Task: find the share of Sc replaced by Al at which the volume per atom of ScN (rock salt) reaches 9.679 Å³, within 0.200 Å³. Calculations with r2SCAN in VASP 6.6.1 answer this. Runs are possible only at 0, 25, 50, 75 and 100 %.

Starting at 100 % yields 8.202 Å³. Already at an end of the range, the first run gave a value that is too low. That leaves settings on one side only. Next is 50 %, which gives 10.051 Å³. The target lies between the results at 50 % and 100 %. So 75 %, between them, comes next. It gives 9.195 Å³. Between 50 % and 75 %, two neighbouring settings, the result passes 9.679 Å³. Neither is close enough. 50 % is nearest, with 10.051 Å³. By a straight line, the target would be reached at about 61 %.